At which biaxial strain in the (0001) plane does the minimum direct gap of Sb2Te2S (R3m) reach 0.294 eV, within 0.008 eV? Calculations with PBE+D3(BJ) in GPAW answer this. The data set covers 0, +0.75, +1.5 and +2.25 % and no other settings.

The search begins at +0.75 %, with a result of 0.393 eV.

Too high. A single run gives no direction, so we try +2.25 %. The result is 0.289 eV.

This is close enough to 0.294 eV. The search is complete.

By interpolation between the runs, the value 0.294 eV lies at about +2.178 %.